### On the shear strain between [0001] and [1-100] required for a given effective electron mass in KNaNb2O6 (R3m)

Using VASP and r2SCAN, a series of runs was performed on KNaNb2O6 (R3m) to locate the shear strain between [0001] and [1-100] at which its effective electron mass equals 0.740 mₑ within 0.020 mₑ. Structural relaxation was carried out beforehand with PBE, and the resulting structures were used without further change. Results can be obtained at 0, +1.2, +2.4 and +3.6 %, but not at intermediate or further settings.

At +1.2 %, the initial calculation yields 0.788 mₑ. The value is too high. To establish which way to move, a further run is made at 0 %, with the result 0.952 mₑ. The previous step increased the distance from the target. A run on the other side, at +2.4 %, gives 0.702 mₑ. The search ends without a setting that satisfies the tolerance. The target, 0.740 mₑ, falls between the results for the adjacent settings +1.2 % and +2.4 %. Of these, +2.4 % comes closest, giving 0.702 mₑ. Interpolating linearly, the target would be reached at approximately +1.9 %.